### Which strain along [1-100] under uniaxial stress brings the density of GaAlAs2 (R3m) to a set value?

Which strain along [1-100] under uniaxial stress gives GaAlAs2 (R3m) a density of 4.425 g/cm³, to within 0.007 g/cm³? Runs with PBE+D3(BJ) in VASP settle the question. You can run the calculation only at -3, -1.5, 0, +1.5 and +3 %.

Run one uses -1.5 % and returns 4.513 g/cm³.
So far the result is too high. We know that stretching a crystal usually lowers its density. This tells us which side to search, and the next run uses 0 %, which gives 4.478 g/cm³.
The last step went the right way but not far enough, so the next run goes further, to +1.5 %. It gives 4.444 g/cm³.
A straight line through the two latest points meets the target at roughly +2.3 %. At +3 %, the nearest setting, the result is 4.409 g/cm³.
No setting reaches the target of 4.425 g/cm³. The neighbouring settings +1.5 % and +3 % give results on either side of it, but neither lies within the tolerance. The closer one is +3 %, with 4.409 g/cm³. A straight line between the two results crosses the target at about +2.3 %.

All runs from the steps above appear in the next table, in the order in which they were made.

| strain (%) | density (g/cm³) |
|---|---|
| -1.5 | 4.513 |
| 0 | 4.478 |
| 1.5 | 4.444 |
| 3 | 4.409 |